Search for a target electron affinity among films that contain bismuth

Among 10 films that contain bismuth, one with an electron affinity of 2.783 eV within 0.100 eV is sought. Candidates are calculated one after another using PBEsol in Quantum ESPRESSO. The mean nearest-neighbour distance of every candidate is known from earlier calculations and is given in the following table.

```
candidate            crystal structure                    film  mean nearest-neighbour distance (Å)
AuBiO3(010)                       Ama2                  19.8 Å                                 2.04
Bi2TeO2(101)                    I4/mmm                  11.3 Å                                 2.41
Ga5In3Bi2N10(11-20)                  –  8 Å, Bi at the surface                                 1.97
Rb5Sr2Bi3(100)                  I4/mmm                  11.7 Å                                 3.55
MgTiBi2O6(11-20)                   R-3                   8.5 Å                                 2.00
Sc2BiBrO4(101)                  P4/mmm                   7.2 Å                                 2.09
Li2NbBiO6(11-20)                   R-3                   5.2 Å                                 1.94
GaBiO3(11-20)                      R3c                  11.0 Å                                 1.95
LiBiO3(11-20)                     R-3c                   5.4 Å                                 1.99
SrBi2O6(11-20)                   P-31m                   8.4 Å                                 2.11
```

The choice of candidates rests on a trend seen in earlier results for films that contain bismuth, where a larger mean nearest-neighbour distance mostly comes with a smaller electron affinity. For the first candidate, AuBiO3(010), the calculation gives 4.732 eV. The value lies above the target. The search therefore moves to Bi2TeO2(101), with a larger mean nearest-neighbour distance of 2.41 Å, and obtains 3.403 eV. This is too high, so a crystal with a larger mean nearest-neighbour distance is taken next: Rb5Sr2Bi3(100), whose mean nearest-neighbour distance is 3.55 Å. It gives 2.469 eV. The search ended without a match. The results so far and the rule that guided the search place the wanted crystal at a mean nearest-neighbour distance between 2.41 Å and 3.55 Å, but none of the untried candidates lies in that range. The closest result was that of Rb5Sr2Bi3(100), at 2.469 eV.